For Ba2Ta2O7 (Imma), we look for the biaxial strain in the (010) plane that brings the volume per atom to 15.14 Å³, to within 0.02 Å³, using PBE calculations in VASP 6.6.1. For this, the options are 0, +0.75, +1.5 and +2.25 %, with nothing outside that list.

The first run, at +2.25 %, gives 15.52 Å³. The current value is too high. It is known that stretching a crystal usually gives it more volume, so +0.75 % is the sensible next setting. It gives 15.26 Å³.

By a linear estimate from the last two points, the target sits at about +0.06 %. The run at 0 %, the closest available, gives 15.13 Å³. This is close enough to 15.14 Å³, and the search ends.

Here are all the runs from above, in the order they were carried out.

```
strain (%)  volume per atom (Å³)
2.25                       15.52
0.75                       15.26
0                          15.13
```